The Young's modulus should be 192 GPa, within 20 GPa. Candidates: 12 crystals of space group P-6m2, calculated in turn with PBEsol in the unnamed code.

Earlier calculations give the mean nearest-neighbour distance of each candidate:

```
candidate   mean nearest-neighbour distance (Å)
La2HSeSF                                  2.595
V2W3N5                                    2.115
HfCrN2                                    2.124
InAg6Sn                                   2.911
TiNbCo6                                   2.441
HfTi2NbN4                                 2.150
TiAl2Cu                                   2.629
TaW2C3                                    2.193
VWN2                                      2.104
Mo2AsP                                    2.463
TiAlWC                                    2.267
RbGe2AsBr2                                2.954
```

The choice of candidates follows a trend seen earlier for crystals of space group P-6m2. Those with a larger mean nearest-neighbour distance mostly have a lower Young's modulus.

First candidate: InAg6Sn, Young's modulus 86 GPa. Below target. Next is TiAl2Cu, with a smaller mean nearest-neighbour distance of 2.629 Å: 183 GPa. That is within the tolerance around the target of 192 GPa, so this crystal is the answer. The search took two runs.